### Mean nearest-neighbour distance of SiGe (Pmma) as a function of biaxial strain in the (100) plane

We look for the biaxial strain in the (100) plane that gives SiGe (Pmma) a mean nearest-neighbour distance of 2.3779 Å, to within 0.0030 Å. Each run is a PBE calculation in VASP 6.6.1. For this search, the available settings are -2.4, -1.2, 0, +1.2 and +2.4 %. Values in between cannot be calculated.

The search begins at 0 %, with a result of 2.4045 Å.

Here the result is too high. It is known that stretching a crystal usually moves its atoms apart. Following this, we try -1.2 %. It yields 2.3903 Å.

Draw a straight line through the last two results. It hits the target at about -2.2 %. We run the nearest setting, -2.4 %, and get 2.3771 Å.

Close enough. The target of 2.3779 Å is reached, and the search ends after three runs.